This section searches 11 crystals of space group Pm-3n for a Debye temperature of 543 K, within 8 K. Calculations are done individually with the unnamed code, using PBEsol. Known values of the mean atomic mass for all candidates are given in the following table.

```
candidate	mean atomic mass (u)
AgMo3	98.9
Mo3Si	79.0
V3Cu	54.1
Ta3Pt	184.5
AlW3	144.6
Nb3Si	76.7
V3Ni	52.9
Nb3Sb	100.1
Fe3As	60.6
Mn3Ge	59.4
Mn3As	59.9
```

The selection uses a trend from earlier results for crystals of space group Pm-3n: where the mean atomic mass is higher, the Debye temperature is mostly lower. Fe3As is calculated first and gives 454 K. Too low. Moving to a lower mean atomic mass, the next run is V3Ni (mean atomic mass 52.9 u), with a result of 548 K. This is the required crystal. The search is complete after two runs.